**Locating a wanted maximum zone-centre phonon frequency without LO shift among crystals of two elements**

Here the question is which of 14 crystals of two elements reaches a maximum zone-centre phonon frequency without LO shift of 265.43 cm⁻¹, within 20.00 cm⁻¹. We answer it by calculating one candidate after another with r2SCAN in VASP 6.6.1.

The following table gives the known mean atomic mass of all candidates.

```
candidate,structure,mean atomic mass (u)
Y2O3,P-3m1,45.2
GaFe3,Cu3Au type,59.3
TmHg,CsCl type,184.8
Al2Ru,Fddd,51.7
NiS,NiAs type,45.4
NbAl3,I4/mmm,43.5
WC,zinc blende,97.9
Al3Pt,Cu3Au type,69.0
SrTe,rock salt,107.6
RuMo,WC type,98.5
LaHg2,P6/mmm,180.0
Ag2Se,Pn-3m,98.2
Mg3P2,Pn-3m,27.0
Rb2O,rutile,62.3
```

Among crystals of two elements, a higher mean atomic mass mostly goes with a lower maximum zone-centre phonon frequency without LO shift, as earlier results show. The search uses this to pick candidates. A calculation for NiS, the first candidate, yields 293.88 cm⁻¹. Too high, so we pick a crystal with a higher mean atomic mass. The choice is Al2Ru, at 51.7 u, which gives 477.12 cm⁻¹. Contrary to the rule of thumb, Al2Ru takes the result further from the target. The mean atomic mass evidently does not decide everything, and we continue. Since the value is too high, the search moves to SrTe, whose mean atomic mass is higher at 107.6 u. Its result is 116.83 cm⁻¹. A straight line through the last two results puts the target at a mean atomic mass of about 84.5 u. Of the candidates left, WC comes nearest with 97.9 u, and it gives 604.03 cm⁻¹. A linear estimate calls for a mean atomic mass of about 104.6 u. The nearest candidate still untried is RuMo, at 98.5 u, and its result is 145.03 cm⁻¹. Too low, so we pick a crystal with a lower mean atomic mass. The choice is Ag2Se, at 98.2 u, which gives 265.31 cm⁻¹. This crystal fits the target of 265.43 cm⁻¹, and the search concludes after six runs in total.